## Selecting from films with (11-20) faces by ionisation energy

The task is to find, among 10 films with (11-20) faces, a crystal with an ionisation energy of 5.81 eV within 0.10 eV. We use PBEsol in ABINIT and treat the candidates one by one. Earlier calculations give the band gap of each candidate, as the following table lists.

```
candidate        crystal structure    film  band gap (eV)
Li3N(11-20)                 P6/mmm  12.6 Å          0.732
RbTiPBr2(11-20)              P-6m2   4.2 Å          0.611
LiNbO3(11-20)                  R3c  10.3 Å          3.121
ZnHgO2(11-20)                 P3m1   6.7 Å          1.229
In2CS(11-20)                  P3m1   7.6 Å          0.524
TaAgO3(11-20)                 R-3c   5.5 Å          2.189
Ga3As2P(11-20)                P3m1   5.9 Å          0.201
AlP(11-20)                wurtzite   9.6 Å          1.796
AlGaAsP(11-20)                P3m1   9.8 Å          1.319
ScN(11-20)                P6_3/mmc   9.2 Å          0.761
```

Among films with (11-20) faces, a larger band gap mostly goes with a higher ionisation energy, as earlier results show. The search uses this relation to choose its candidates.

We begin with Li3N(11-20), which gives 3.66 eV. Too low a value calls for a larger band gap. With 1.796 eV, AlP(11-20) fits, and its calculation yields 5.81 eV. With this crystal the search reaches its goal. It takes two runs in all.